## Formation energy search among crystals that contain bismuth

Search among 11 crystals that contain bismuth for a formation energy of −0.634 eV/atom (tolerance 0.090 eV/atom). Each candidate run separately, PBEsol in SIESTA. Candidates with their mean nearest-neighbour distance, as calculated before:

```
candidate      structure  mean nearest-neighbour distance (Å)
Bi4PIO4             C2/m                                 2.46
Ga2InBi3           P-3m1                                 3.08
SrAgBi          P6_3/mmc                                 3.06
NbBiO4              Cmmm                                 2.04
Ni3Sn2BiSb            Pm                                 2.60
LaV2BiO6             R32                                 2.06
Li6BiAsO8             P2                                 1.98
Zr4Co4BiSb3        P-43m                                 2.61
NaBi3         Cu3Au type                                 3.48
Ba4Zn2Bi2AsP          Cm                                 2.90
In2Cu2Bi            P3m1                                 2.74
```

For crystals that contain bismuth, earlier results give a trend: where the mean nearest-neighbour distance is larger, the formation energy is mostly higher. The choice of candidates follows this.

Run 1, Ba4Zn2Bi2AsP: formation energy −0.857 eV/atom. Below target, so larger mean nearest-neighbour distance next: SrAgBi, mean nearest-neighbour distance 3.06 Å, gives −0.648 eV/atom. This is the crystal sought. Search closed.